We have 13 crystals of space group Cmmm and want one with a volume per atom of 14.0 Å³, give or take 0.2 Å³. The volume per atom is obtained from MACE-MPA-0+D3(BJ) calculations in MACE 0.3.16, for one candidate after another. For each candidate the mean atomic mass is known in advance, as shown in the following table.

```
candidate	mean atomic mass (u)
NaLiTa2O6	48.78
Hf3GeO8	61.34
TaAlO4	45.32
Ba2Br2O	90.09
TiSnO4	38.43
SnSiO4	35.13
LiTa2AgO6	57.27
Ta2O5	63.13
Ba2SrSn3O9	57.49
Y3NbO7	42.87
HfSiO4	45.10
KLiTa2O6	50.39
SiGeSn2O8	38.84
```

For crystals of space group Cmmm, previous results suggest that the volume per atom is mostly larger where the mean atomic mass is higher. The choice is guided by this.

The first candidate is TaAlO4, with a volume per atom of 10.4 Å³. The value is below the target, so we turn to a crystal with a higher mean atomic mass. For LiTa2AgO6, at 57.27 u, the result is 12.0 Å³. Since this falls short, we choose a candidate with a higher mean atomic mass, namely Ta2O5 (63.13 u). Its result is 14.1 Å³. Since the result lies within the tolerance, this is the crystal sought and no further candidates need checking.